Goal: a mean nearest-neighbour distance of 1.6398 Å for Si2GeO6 (C222), within 0.0005 Å, by choosing the biaxial strain in the (001) plane. Method: PBE, run in VASP 6.6.1. Only the settings -2, -1, 0, +1 and +2 % are open to us.

At 0 %, the first run yields 1.6375 Å. So far the value is too low. We know that stretching a crystal usually moves its atoms apart. The search therefore moves to +1 %. The result is 1.6400 Å.

That result is close enough to the target of 1.6398 Å. The search stops here. An interpolation between runs places exactly 1.6398 Å at about +0.92 %.